# Biaxial strain in the (0001) plane needed for a given mean nearest-neighbour distance of Bi2Te (P-3m1)

For Bi2Te (P-3m1), the biaxial strain in the (0001) plane is adjusted until the mean nearest-neighbour distance comes to 3.1415 Å, within 0.0009 Å. The mean nearest-neighbour distance is calculated with SevenNet-l3i5 in SevenNet. Runs are available only at -0.75, 0, +0.75 and +1.5 %.

The search starts at 0 %. The result is 3.1352 Å. So far the result is too low. Because stretching a crystal usually moves its atoms apart, the search moved to +1.5 %. That run gave 3.1479 Å.

The last two runs, joined by a straight line, point to about +0.74 %. The next run is at +0.75 %, the nearest setting. It gives 3.1415 Å. This meets the target. At +0.75 %, the value is 3.1415 Å.